The minimum direct gap of BN (P6_3/mmc) as a function of strain along [1-100] under uniaxial stress

The aim here is to find the strain along [1-100] under uniaxial stress at which the minimum direct gap of BN (P6_3/mmc) reaches 4.03 eV, within 0.01 eV. The calculations use r2SCAN+rVV10 in VASP. The settings available for the runs were 0, +1.2, +2.4 and +3.6 %, and no others.

Starting with 0 %, we get 4.15 eV. Our first run used the outermost setting there is, and the value it gave is too high. That leaves just one side to explore, so we move on to +2.4 %, which yields 4.03 eV. That meets the target: at +2.4 % the value is 4.03 eV, after two runs in total.